For MgBeO2 (P3m1), I want the thickness of a film with (11-20) faces that puts the electron affinity at 1.72 eV, within 0.02 eV. The runs use PBE in GPAW. The geometries used here had been relaxed with PBEsol in advance. My calculations cover 4.5, 7.5, 10.5 and 13.5 Å and nothing else.

At 7.5 Å, the first result is 1.87 eV.
This is above the target, and one run does not show which way to move. A second run at 4.5 Å gives 2.13 eV.
The last step went the wrong way, so I go to 10.5 Å instead, which gives 1.77 eV.
The direction was right, the step too small. At 13.5 Å, further on, I get 1.73 eV.
This result is within the tolerance, which ends the search after four runs.